# KS (P-62m): finding the share of S replaced by O that gives the wanted density

We calculate the density of KS (P-62m) with PBE in GPAW 26.7.0 at several values of the share of S replaced by O, and stop when it reaches 2.32 g/cm³ within 0.03 g/cm³. At present the workflow accepts just the settings 0, 33.3, 66.7, 83.3 and 100 %.

The first run, at 100 %, gives 2.43 g/cm³. At the outermost setting the first run gives a value that is too high. The remaining candidates all lie on one side, and the next run, with 83.3 %, gives 2.31 g/cm³. The result matches 2.32 g/cm³ within the tolerance, and the search stops after two runs.